Screening of crystals of space group Cm by estimated Vickers hardness

Search over 12 crystals of space group Cm. Target estimated Vickers hardness: 17.51 GPa within 0.50 GPa. Each candidate is a separate PET-OMat-S calculation in UPET. Known bulk moduli from earlier calculations, listed by candidate:

```
candidate   bulk modulus (GPa)
Si5Ge8Sn3                 58.9
SiGe5C4                  139.0
SiGe3Sn2                  51.1
Si5GeSnC5                155.9
Ga4SbAsP2                 60.3
Si3GeSnC                  82.6
AlGa3Sb2P2                56.4
Ga3SbAsP                  56.2
Al4GaAs5                  65.2
Si10GeSn                  76.4
In6As5P                   49.2
Al6AsP5                   80.1
```

Guide for this search: among crystals of space group Cm, those with a higher bulk modulus mostly have a higher estimated Vickers hardness. This comes from earlier results.

1. Starting candidate: SiGe5C4, with 16.40 GPa.
2. The result is below the target. Si5GeSnC5 has a higher bulk modulus (155.9 GPa) and is tried next. It gives 17.33 GPa.

This is the crystal the search was for. The search ends.